# Screening crystals that contain palladium by shear modulus

The question was which of 15 crystals that contain palladium reaches a shear modulus of 53 GPa within 3 GPa, and we answered it by calculating one candidate at a time with PET-OMat-S in UPET 0.3.1. The table below lists the volume per atom of each candidate, as known from earlier calculations.

```
candidate,volume per atom (Å³)
Mn2CoNi12Pd (I4/mmm),11.36
Ni2Pd2SiGe (P4mm),13.33
Ag5Pd3 (I4/mmm),16.77
Fe2Ni4PdIr (Pmmm),12.22
Co2NiPd (P4/mmm),12.10
InAuPd2 (P4/mmm),17.11
Mn2PdRh (P4/mmm),14.67
MnFeNi9Pd (P4mm),11.43
PdPt2Te3 (Cmc2_1),22.30
Pd3Pt2RuSi3 (Pm),14.63
PdReS4 (Imma),19.94
TiNi2PdSi4 (Pm),13.88
Pd3Pt3Si2Ge (P-6),15.06
CoPd2PtSi4 (Pm),14.28
KPdF3 (cubic perovskite),15.90
```

In earlier results for crystals that contain palladium, the shear modulus was mostly lower where the volume per atom was larger. The search uses this as a guide.

The search began with PdPt2Te3, with a result of 13 GPa. Too low, so a smaller volume per atom was needed next. InAuPd2, with a volume per atom of 17.11 Å³, yields 48 GPa. A straight line through the last two results puts the target at a volume per atom of about 16.37 Å³. Of the remaining candidates, Ag5Pd3 (16.77 Å³) comes nearest, and it gives 35 GPa. The outcome for Ag5Pd3 runs against the rule of thumb, showing that the volume per atom does not account for everything. The search continued. Since the result is too low, we chose Pd3Pt2RuSi3, whose volume per atom is smaller at 14.63 Å³, and obtained 61 GPa. Joining the last two results by a straight line suggests a volume per atom of roughly 15.29 Å³. The closest remaining candidate is Pd3Pt3Si2Ge, at 15.06 Å³, which yields 52 GPa. The target, 53 GPa, is thus matched within the tolerance, and the search ends with this crystal after five runs.